Which of 10 crystals of space group Cmmm that contain oxygen has a band gap of 2.606 eV, within 0.100 eV? We calculate the band gap one candidate at a time with WC in SIESTA 5.4.2.

Previously calculated formation energies of the candidates are given below.

| candidate | formation energy (eV/atom) |
|---|---|
| Hf2VWO8 | −2.973 |
| Ba3Ti2SnO9 | −3.107 |
| LuTaO4 | −3.348 |
| YTaO4 | −3.361 |
| VRu2WO8 | −1.846 |
| SrZr2SnO6 | −3.098 |
| BaSr2Hf3O9 | −3.653 |
| NbSeO | −1.582 |
| Mg2ZnSnO4 | −1.892 |
| SrCaZr2O6 | −3.538 |

The choice is guided by earlier results for crystals of space group Cmmm that contain oxygen: those with a higher formation energy mostly have a smaller band gap.

We start with BaSr2Hf3O9, whose band gap comes out as 3.575 eV. To lower the result, the next candidate has a higher formation energy: Ba3Ti2SnO9 at −3.107 eV/atom, yielding 2.290 eV. From a straight line through the last two points, the target lies at a formation energy near −3.241 eV/atom. We calculate LuTaO4 (−3.348 eV/atom) and obtain 2.603 eV. The search stops here: this is the crystal sought.